### A crystal with the chosen minimum direct gap among crystals of space group P6_3mc

Goal: a minimum direct gap of 0.987 eV, within 0.080 eV, among 8 crystals of space group P6_3mc. The minimum direct gap comes from r2SCAN+rVV10 calculations in VASP, one candidate at a time. All structures had first been relaxed using r2SCAN. The following table gives the known mean atomic mass for every candidate.

| candidate | mean atomic mass (u) |
|---|---|
| ZnO | 40.69 |
| Ca2SiO4 | 24.61 |
| ZnS | 48.72 |
| CsTaSe3 | 110.15 |
| ZnSe | 72.18 |
| ZnTe | 96.49 |
| CsTaS3 | 82.01 |
| SiGe | 50.36 |

Among crystals of space group P6_3mc, the mean atomic mass and the minimum direct gap have mostly moved in opposite directions in earlier results: where the mean atomic mass is higher, the minimum direct gap is usually smaller. The search uses this as a guide.

1. First candidate: ZnSe, with a minimum direct gap of 1.844 eV.
2. Since the value is too high, a higher mean atomic mass is needed. ZnTe has 96.49 u and gives 1.776 eV.
3. Too high, so I pick CsTaSe3, whose mean atomic mass is higher at 110.15 u. Its result is 0.282 eV.

Summary after three runs: the search found no crystal. With 0.987 eV as the target, the search rule and the results in hand place the wanted mean atomic mass between 96.49 u and 110.15 u, and no remaining candidate has a value there. The closest result was 0.282 eV, for CsTaSe3.